At what biaxial strain in the (001) plane does the in-plane stress of TiN (rock salt) come to -8.738 GPa, within 1.000 GPa? This is settled by calculations with Quantum ESPRESSO using PBEsol. Only the settings -1.5, -0.75, +0.75 and +1.5 % are accessible to the calculations, which restricts the comparison to these points.

The search begins at +1.5 %, where the result is 9.723 GPa. The result so far was too high, and since more stretching needs more tensile stress, the next run used +0.75 %, which gave 5.076 GPa. A linear estimate based on the two latest runs gives roughly -1.48 %, and the calculation at the closest available setting, -1.5 %, returns -11.578 GPa. The values at -1.5 % and +0.75 % fall on either side of the target, which leads to a calculation at -0.75 % between them, with the result -5.372 GPa. No available setting satisfies the target of -8.738 GPa. The results for the adjacent settings -1.5 % and -0.75 % lie on either side of it without coming within the tolerance, and the nearer of them, -1.5 %, gives -11.578 GPa. Interpolating linearly between the two suggests that the target would be reached at about -1.16 %.